## Mean nearest-neighbour distance of TiSiC2 (R3m) as a function of pressure

This record follows a search for the pressure that brings the mean nearest-neighbour distance of TiSiC2 (R3m) to 1.926 Å, within 0.002 Å. All runs used PET-OMat-S in UPET. Results can be looked up for the settings 0, 3, 6 and 12 GPa, but not for any intermediate setting.

Starting at 0 GPa, we obtain 1.947 Å.

We know that pressure usually brings the atoms closer together. With the value too high, the next run uses 6 GPa and gives 1.927 Å.

With this result the target of 1.926 Å is met, and the search ends.